Target for this search: a maximum zone-centre phonon frequency without LO shift of 405.6 cm⁻¹, within 20.0 cm⁻¹, among 16 crystals of space group R-3m. Candidates are calculated in turn with PBEsol in the unnamed plane-wave code. Listed here is bulk modulus for the candidates, as found in earlier calculations.

```
candidate   bulk modulus (GPa)
YTaC2                    224.9
AgAu3O2                   74.7
Sc2GeS                    89.8
Hf2Al3Rh                 150.3
La2Ag17                   99.9
WB3                      300.5
AlInAu2O4                158.0
Sc4GaPt3                 131.7
Ta2Al3Cu                 172.5
ZrNbSi2                  139.6
Zr3Ge3N8                 205.7
TiTaSi2                  143.9
YZrN2                    219.9
TaSiGe2                  115.2
Ti2AsC                   172.3
Zn2GaIn3O8               155.2
```

Among crystals of space group R-3m, a higher bulk modulus has mostly gone with a higher maximum zone-centre phonon frequency without LO shift in earlier results, and the choice here follows this.

The first candidate is Sc4GaPt3, with a maximum zone-centre phonon frequency without LO shift of 249.2 cm⁻¹. Too low. Next is Ta2Al3Cu, whose bulk modulus of 172.5 GPa is higher, with a result of 551.3 cm⁻¹. Next, Zn2GaIn3O8 is chosen, since its bulk modulus of 155.2 GPa lies nearest to the 152.8 GPa given by a straight line through the last two results. It gives 602.7 cm⁻¹. That is further from the target than before, so the bulk modulus of Zn2GaIn3O8 did not predict it well. The search continues. Since the result is above the target, ZrNbSi2 is chosen next for its lower bulk modulus of 139.6 GPa. Its result is 384.0 cm⁻¹. Joining the last two results by a straight line gives a bulk modulus of about 141.1 GPa. TiTaSi2, with 143.9 GPa, is nearest among those left and yields 396.4 cm⁻¹. Here the result is within the tolerance around the target 405.6 cm⁻¹, so this is the crystal sought.